# Distance to the site's neighbours of LiMgP (P-62m) as a function of share of P replaced by Te

This search looks for the share of P replaced by Te at which the distance to the site's neighbours of LiMgP (P-62m) comes to 2.685 Å, to within 0.010 Å. PBE calculations, run in the unnamed plane-wave code. The available settings are 0, 5.56, 11.11 and 16.67 %, and no others can be run.

Starting at 5.56 %: 2.881 Å. Too high, and the direction is not yet known. Second run at 11.11 %: 2.888 Å. Wrong direction. Switching to 0 % gives 2.688 Å. This result is close enough to 2.685 Å, and the search ends.

All runs described above are listed below in the order they were made.

\begin{tabular}{lr}
\hline
share replaced (\%) & mean distance to neighbours (Å) \\
\hline
5.56 & 2.881 \\
11.11 & 2.888 \\
0 & 2.688 \\
\hline
\end{tabular}